## Searching films that contain silicon for a target electron affinity

Which of 13 films that contain silicon has an electron affinity of 0.75 eV, within 0.08 eV? We calculate the electron affinity one candidate at a time with r2SCAN in the unnamed code. From earlier calculations, the band gap of every candidate is already known:

```
candidate        crystal structure              film  band gap (eV)
KAgSiO3(001)                  C2/c             7.5 Å          2.730
ThSiO4(110)               I4_1/amd             7.6 Å          4.618
AlSiP3(001)                   Pnma            12.1 Å          0.655
Mg2ZnSi3N6(010)                 Cm             9.2 Å          1.784
WSiO4(110)                  I4_1md             6.5 Å          0.548
Ag2SiSe3(010)               Cmc2_1            10.8 Å          1.441
SiGe(110)              zinc blende  13.9 Å, H-capped          1.148
Sr2HfSiO6(110)               Fm-3m             5.5 Å          2.020
SnSiO4(100)                P-42_1m             9.1 Å          2.750
Si2Ge3Sn(11-20)               P3m1   8.0 Å, H-capped          1.415
Cs2SiF6(110)                 Fm-3m            12.5 Å          7.451
Y2Sc2Si3(11-20)              P-6m2             4.7 Å          0.210
MgSiN2(11-20)                 P3m1            10.8 Å          2.081
```

Earlier results for films that contain silicon show that those with a larger band gap mostly have a smaller electron affinity. This guides the choice of candidates.

1. We start with Mg2ZnSi3N6(010), which gives 3.07 eV.
2. Too high. Moving to a larger band gap, we try ThSiO4(110) (4.618 eV) and get 2.62 eV.
3. With the result too high, we turn to Cs2SiF6(110), which has a larger band gap (7.451 eV). Result: 0.71 eV.

The search is therefore over: this crystal meets 0.75 eV.